Among 11 crystals of space group P3m1, one with a transverse speed of sound of 4.3 km/s is sought, within 0.1 km/s. The candidates are calculated one by one with PET-MAD-S 1.6 in UPET.

Previously calculated values of the mean nearest-neighbour distance are shown below. Each row is one candidate.

```
candidate    mean nearest-neighbour distance (Å)
Mg4TeSe3                                  2.6018
CdSnPbTe3                                 3.1354
AlGa2Sb2P                                 2.5101
MgCdTeSe                                  2.6556
HfTaNb2N4                                 2.2060
CdHg2Se3                                  2.6701
HfTa2CN2                                  2.2078
GaAgTeSe                                  2.4942
Ta2Nb5VN8                                 1.9617
Sr4AlIn3Sn4                               3.0380
ReWMoO9                                   1.8681
```

Earlier results for crystals of space group P3m1 show a trend. Those with a larger mean nearest-neighbour distance mostly have a lower transverse speed of sound. This trend guides the choice of candidates.

The first crystal tried is Sr4AlIn3Sn4, with a transverse speed of sound of 2.1 km/s. This is too low. So a crystal with a smaller mean nearest-neighbour distance is next: HfTaNb2N4, with 2.2060 Å. It gives 4.3 km/s. The result is within the tolerance of the target. This crystal is the answer, found after two runs.